At which pressure does the lattice parameter c of In3Ni2Cu3Pd4 (P3m1) reach 10.55 Å, within 0.01 Å? PBEsol calculations in VASP 6.6.1 answer this. Calculations are limited to the settings 0, 3, 6 and 9 GPa.

The run at 0 GPa comes first and returns 10.61 Å.

The value so far is too high. Since pressure usually shortens the lattice parameters, the next setting is 6 GPa, which gives 10.49 Å.

A linear estimate based on the last two runs gives about 3.0 GPa. The closest setting available is 3 GPa, with 10.55 Å.

The result is close enough to 10.55 Å, and the search ends here.

Table of the runs described above, in the order made:

```
pressure (GPa)  c (Å)
0               10.61
6               10.49
3               10.55
```